**A search by volume per atom among crystals of space group Pm-3m**

This search goes through 13 crystals of space group Pm-3m to find a volume per atom of 21.6 Å³, within 0.9 Å³. We calculate the volume per atom with PBE in VASP 6.6.1 for one crystal at a time.

The known mean atomic mass of all candidates appears in the following table.

\begin{tabular}{lr}
\hline
candidate & mean atomic mass (u) \\
\hline
Ba3Mg2 & 92.1 \\
Mo2F3 & 49.8 \\
GaCo3Pb & 90.7 \\
LuSc3F & 65.8 \\
ZnAg3Sb & 102.2 \\
Ca3IrSi & 68.1 \\
Nd3BeCl & 95.4 \\
AlH4 & 6.2 \\
RhB4 & 29.2 \\
CaV3P & 44.8 \\
Ge3P5 & 46.6 \\
Cu3O2 & 44.5 \\
Sb3S2 & 85.9 \\
\hline
\end{tabular}

The choice follows a trend from earlier results for crystals of space group Pm-3m: those with a higher mean atomic mass mostly have a larger volume per atom.

We begin with Ca3IrSi and obtain 31.1 Å³. This is too high, so the next candidate has a lower mean atomic mass: Ge3P5, with 46.6 u. It gives 17.0 Å³. A linear estimate from the last two results points to a mean atomic mass near 53.6 u. The closest remaining candidate is Mo2F3 (49.8 u), which yields 16.3 Å³. Against the rule of thumb, Mo2F3 takes us further from the target. The mean atomic mass does not decide the outcome alone. A higher mean atomic mass should raise the value, so we try LuSc3F (65.8 u) and find 21.0 Å³. This crystal is therefore the one the search looks for.